One at a time, 9 crystals of four elements are calculated with PBE+D3 in VASP 6.6.1 until one gives an effective hole mass of 0.52 mₑ within 0.10 mₑ. Crystal structures were relaxed beforehand with PBEsol.

From earlier calculations, the band gap of every candidate is already known and is given in the following table.

| candidate | structure | band gap (eV) |
|---|---|---|
| MgZnHgTe3 | P3m1 | 0.416 |
| Zn2CdHgS4 | Cm | 0.943 |
| AlIn4As3P2 | I-4m2 | 0.458 |
| Si2GeSnO8 | C2 | 3.451 |
| ZnCdSe2O6 | P2_1/c | 3.397 |
| Zn3CdSe4O12 | P-1 | 3.481 |
| AlGaInN3 | P2_1 | 1.718 |
| Li2CdSiO4 | C2/m | 2.372 |
| ZnBe6CdO8 | Imm2 | 2.902 |

The choice of candidates relies on a trend from earlier results for crystals of four elements: a larger band gap mostly goes with a larger effective hole mass.

1. The first candidate, Zn2CdHgS4, gives an effective hole mass of 0.34 mₑ.
2. A larger band gap is needed, and AlGaInN3 (1.718 eV) is calculated next, returning 0.47 mₑ.

With this, the crystal sought is found after two runs.